Which pressure gives CoCu2Sn (Heusler) the wanted mean nearest-neighbour distance

To find the pressure that gives CoCu2Sn (Heusler) a mean nearest-neighbour distance of 2.5421 Å within 0.0020 Å, I ran PBEsol calculations in VASP. Runs are possible only at 0, 2, 4 and 8 GPa.

The first run, at 0 GPa, gives 2.5833 Å. The value so far is too high. Since pressure usually brings the atoms closer together, the next run was 2 GPa, which gave 2.5720 Å. A linear estimate through the last two runs gives about 7.3 GPa. 8 GPa is the nearest setting there, with 2.5412 Å. That is within the tolerance of the target, so the search ends here.